Locating the biaxial strain in the (100) plane that sets the volume per atom of WO3 (P4/nmm)

Calculations with r2SCAN in the unnamed code were used to find the biaxial strain in the (100) plane at which WO3 (P4/nmm) has a volume per atom of 13.694 Å³, within 0.010 Å³. The calculations are limited to -1.5, -1, -0.5 and 0 %.

At 0 %, the first calculation gave 13.939 Å³.

So far the result is too high. It is known that stretching a crystal usually gives it more volume. The search therefore moves to −0.5 %. There the value is 13.858 Å³.

A linear estimate from the last two runs places the target near −1.51 %. We used the nearest available setting, −1.5 %, and obtained 13.695 Å³.

This lies within the tolerance of the target value. No further runs are needed.

The table below lists all runs described above in the order in which they were performed.

```
strain (%)  volume per atom (Å³)
0                         13.939
−0.5                      13.858
−1.5                      13.695
```